This search covered 11 films that contain cadmium and sought an electron affinity of 4.330 eV, within 0.030 eV. Each candidate was calculated individually with LDA using CP2K 2026.2. All calculations used structures previously relaxed with r2SCAN. For each candidate, the band gap had been obtained in earlier calculations. These values are shown below.

| candidate | crystal structure | film | band gap (eV) |
|---|---|---|---|
| Cd2SeS(11-20) | P3m1 | 4.2 Å | 2.260 |
| MgCdS2(11-20) | R3m | 4.1 Å | 2.697 |
| CdHg2Te2Se(11-20) | P3m1 | 9.2 Å | 0.890 |
| Cd3Te2Se(010) | Imm2 | 6.7 Å | 1.456 |
| Cd5Te4S(11-20) | R3m | 4.5 Å | 2.047 |
| ZnCd2Se2S(100) | I-4m2 | 6.3 Å | 1.497 |
| MgCdSe2(11-20) | R-3m | 7.9 Å | 0.389 |
| Na4ZnCdS4(001) | I222 | 10.9 Å | 1.916 |
| Cd2HgTe2S(010) | Imm2 | 4.5 Å | 1.149 |
| Zn2Cd2HgS5(11-20) | R3m | 6.0 Å | 1.825 |
| Zn2CdSe3(11-20) | P3m1 | 8.2 Å | 1.565 |

Previous results on films that contain cadmium showed the band gap and the electron affinity mostly moving in opposite directions, those with a larger band gap having a smaller electron affinity. This guided the search.

First, 3.866 eV was obtained for MgCdS2(11-20). The value lay below the target, and the search moved to a smaller band gap. The candidate Cd5Te4S(11-20), with a band gap of 2.047 eV, gave 3.648 eV. The calculation for Cd5Te4S(11-20) departed from the rule of thumb and moved the result away from the target, showing that more than the band gap mattered. We continued the search. To raise the result, we selected Cd2HgTe2S(010), whose band gap of 1.149 eV was smaller, and obtained 4.357 eV. This crystal was accordingly the one sought, and no further candidates were examined after three runs.